## The volume per atom of crystals that contain molybdenum and the search for a target value

The question is which of 11 crystals that contain molybdenum reaches a volume per atom of 19.2 Å³, to within 0.2 Å³. Each candidate is calculated in turn using r2SCAN+D3(BJ) in VASP 6.6.1.

Below, the table lists the mean atomic mass of each candidate, which is already known.

| candidate | structure | mean atomic mass (u) |
|---|---|---|
| TaWMoS6 | P3m1 | 72.6 |
| VWMo2Se8 | Pm | 88.2 |
| TaMo3S8 | Imm2 | 60.4 |
| TaMoTe2S2 | P3m1 | 99.4 |
| MoN | P6_3mc | 55.0 |
| WMo2Se3S3 | Cm | 78.8 |
| ReMoSe4 | P2_1/m | 99.7 |
| WMo3Se8 | Pm | 92.0 |
| W3MoTeS7 | Cm | 83.3 |
| ReMoS4 | R3m | 68.4 |
| WMo2Te3Se3 | Cm | 110.6 |

The choice was guided by earlier results for crystals that contain molybdenum, among which those with a higher mean atomic mass mostly also have a larger volume per atom.

1. The first calculation, for WMo2Te3Se3, gives 22.8 Å³.
2. This is too high, so a crystal with a lower mean atomic mass is next: WMo3Se8, whose mean atomic mass is 92.0 u. It gives 21.0 Å³.
3. The last two results give a linear estimate of about 73.4 u for the mean atomic mass. Among the candidates left, TaWMoS6 is closest with 72.6 u, and its result is 18.3 Å³.
4. From a straight line through the last two results, the target should lie at a mean atomic mass of about 79.1 u. WMo2Se3S3, at 78.8 u, is the nearest of those left and gives 19.3 Å³.

The result matches the target of 19.2 Å³ within the tolerance, so this crystal is the one sought.